**Adjusting pressure to reach a target product of resistivity and mean free path in ZnAu (CsCl type)**

At which pressure does the product of resistivity and mean free path of ZnAu (CsCl type) reach 7.889 ×10⁻¹⁶ Ω m², within 0.020 ×10⁻¹⁶ Ω m²? Calculations with PBEsol in VASP answer the question. Calculations are available only at 0, 5, 10 and 15 GPa.

The search begins at 5 GPa, which gives 8.030 ×10⁻¹⁶ Ω m².

The result lies above the target. Since one run cannot show the direction, a second one is made at 10 GPa. It yields 7.898 ×10⁻¹⁶ Ω m². The search ends at 10 GPa, where the value of 7.898 ×10⁻¹⁶ Ω m² meets the target, after two runs.